### Locating a crystal with a specified surface energy among films with (11-20) faces that contain iridium

Target: a surface energy of 2.6 J/m², within 0.1 J/m², among 8 films with (11-20) faces that contain iridium. Candidates are calculated sequentially with PET-OMAD-S in UPET. Each candidate's mean nearest-neighbour distance has already been calculated. The values are summarised in the table below.

```
candidate          crystal structure   film  mean nearest-neighbour distance (Å)
Al4CuIr(11-20)                  R-3m  4.1 Å                               2.4309
IrRu(11-20)                     R-3m  4.1 Å                               2.5125
Pd2Ir2SiGe(11-20)               P3m1  6.2 Å                               2.4282
IrMo(11-20)                  WC type  4.1 Å                               2.5337
CuIr(11-20)                  WC type  4.0 Å                               2.4688
PtIr(11-20)                     R-3m  9.6 Å                               2.6426
Al6Cu3Ir(11-20)                 P3m1  4.1 Å                               2.4618
Al3Ir(11-20)                P6_3/mmc  8.6 Å                               2.4833
```

In earlier results for films with (11-20) faces that contain iridium, crystals whose mean nearest-neighbour distance is larger mostly have a surface energy that is higher as well. This trend steers the search.

1. For the first candidate, Al6Cu3Ir(11-20), the result is 1.4 J/m².
2. The last result is short of the target, so the search moves to IrMo(11-20), which has a larger mean nearest-neighbour distance (2.5337 Å). It returns 3.0 J/m².
3. Drawing a straight line through the two most recent results points to a mean nearest-neighbour distance near 2.5157 Å. We therefore try IrRu(11-20) (2.5125 Å) and obtain 3.2 J/m².
4. Unexpectedly, IrRu(11-20) moves the result away from the target, indicating that more than the mean nearest-neighbour distance is at work. Further candidates are therefore calculated. Since the value is too high, CuIr(11-20) is tried next because of its smaller mean nearest-neighbour distance of 2.4688 Å. Its result is 2.6 J/m².

This is the crystal the search was looking for, so it ends here.